**Finding a target maximum zone-centre phonon frequency without LO shift among crystals of space group Fddd**

The question was which of 12 crystals of space group Fddd had a maximum zone-centre phonon frequency without LO shift of 365.2 cm⁻¹, within 8.0 cm⁻¹. We calculated the maximum zone-centre phonon frequency without LO shift one candidate at a time, with PBE in the unnamed plane-wave code. Earlier calculations gave the volume per atom of each candidate. The table lists them.

```
candidate   volume per atom (Å³)
LiAuTe                    27.003
HfSi2                     16.199
TaSi2                     14.779
LiAuO                     13.307
LiAuS                     19.469
K2Na2GeSe4                31.665
K2Au2GeSe4                29.769
K2Li2GeSe4                27.460
NbSi2                     14.818
VSi2                      12.785
K2Ag2GeSe4                29.195
ZrSi2                     16.653
```

We relied on a trend seen in crystals of space group Fddd. Where the volume per atom was larger, the maximum zone-centre phonon frequency without LO shift was mostly lower. The next candidate was picked on that basis.

The search began with LiAuTe, which gave 286.2 cm⁻¹. The value fell short, so we moved to a smaller volume per atom. LiAuS, at 19.469 Å³, gave 340.9 cm⁻¹. Fitting a straight line to the last two results gave a volume per atom of about 16.122 Å³. The next run was on HfSi2, with 16.199 Å³. The value was 369.1 cm⁻¹. This was the crystal we were looking for. The search stopped.